Objective: identify which of 8 crystals of space group R3m that contain tellurium has a band gap of 0.950 eV, within 0.050 eV. The band gap is calculated with PBE+D4 in CP2K 2026.2, one candidate at a time. Candidate formation energies from earlier calculations are tabulated below.

| candidate | formation energy (eV/atom) |
|---|---|
| GaTlTeSe | -0.207 |
| As2Te2S | -0.049 |
| Mg4Zn3CdTe8 | -0.652 |
| MgZn3CdTe5 | -0.463 |
| As2Te2O | -0.105 |
| GaSbTeSe2 | -0.289 |
| Mg4ZnCd3Te8 | -0.646 |
| BiTe3 | 0.024 |

The choice of candidate follows a trend seen in earlier results for crystals of space group R3m that contain tellurium. There, a higher formation energy mostly comes with a smaller band gap.

The search starts with Mg4ZnCd3Te8, which gives 1.174 eV.

The result is above the target, so the next candidate has a higher formation energy: MgZn3CdTe5, at -0.463 eV/atom. It gives 0.924 eV.

This crystal is the one sought. The search is complete.